The aim is to find the strain along [100] under uniaxial stress that brings the volume per atom of Si2GeO6 (C222) to 15.191 Å³, with a tolerance of 0.006 Å³. Runs were done with PBE in GPAW. Runs can only be performed at the following settings: -1, 0, +1 and +2 %.

Starting at 0 %, the result is 15.109 Å³.

The value so far is too low. Since stretching a crystal usually gives it more volume, the next run uses +2 %, which gives 15.193 Å³.

The target of 15.191 Å³ is thus met within tolerance, and the search stops here.